**Screening crystals of space group P3m1 for a target elastic constant C13**

Among 10 crystals of space group P3m1, one with an elastic constant C13 of 132.4 GPa (within 5.0 GPa) is sought. Candidates are calculated one after the other with PET-OMAD-S in UPET. The following table lists the previously calculated mean nearest-neighbour distance of each candidate.

```
candidate,mean nearest-neighbour distance (Å)
MgSnAs2,2.5829
TiMo3CN3,2.1400
HgSnAsN,2.2616
SrGaGeH,2.1128
Be3CdSe2S2,2.1749
GeSnPb4,2.8523
AlGaIn4P6,2.4619
Ti3Al2W3C4,2.2174
HfMoAsC,2.3273
Al2GaSb3,2.6542
```

For crystals of space group P3m1, earlier results show that a larger mean nearest-neighbour distance mostly goes with a lower elastic constant C13. This was used to guide the choice.

A first calculation for Al2GaSb3 yields 23.4 GPa. This is too low, so a crystal with a smaller mean nearest-neighbour distance is taken next: Ti3Al2W3C4, with a mean nearest-neighbour distance of 2.2174 Å. It gives 133.3 GPa. A value of 133.3 GPa is found for Ti3Al2W3C4, which meets the target. Two runs were made.